Searching among crystals of four elements for a given minimum direct gap

The question was which of 10 crystals of four elements would reach a minimum direct gap of 1.51 eV, to within 0.04 eV. To answer it, the minimum direct gap was calculated for one candidate after another with PBEsol, using Quantum ESPRESSO 7.5. For each candidate, the formation energy was known from earlier calculations. The values were as follows.

```
candidate     structure  formation energy (eV/atom)
BaTiAl2O6         I-42m                      -2.793
GaB3P2N2           P3m1                      -0.347
NaAlSi2O6          C2/c                      -2.837
Ca2ScNbO6        P4/mmm                      -3.064
Nb2Sn2Pb4O13       Imm2                      -1.890
Sc2GaInN4          Cmmm                      -0.988
YAl2InN4           P2/m                      -0.961
AlCd2AgTe4        I-42m                      -0.325
SrCaSn2O6         Fm-3m                      -2.185
CaZn2SeS2          P3m1                      -1.056
```

Among crystals of four elements, a higher formation energy had mostly come with a smaller minimum direct gap in earlier results, so this trend was followed when picking candidates. The search began with NaAlSi2O6. Its minimum direct gap came out as 5.26 eV. This was too high, so a crystal with a higher formation energy was chosen next: AlCd2AgTe4, whose formation energy was -0.325 eV/atom. It gave 0.85 eV. A linear estimate based on the last two results gave a formation energy of about -0.701 eV/atom. The closest remaining candidate, YAl2InN4 at -0.961 eV/atom, gave 1.52 eV. This crystal was therefore the one sought, found after three runs.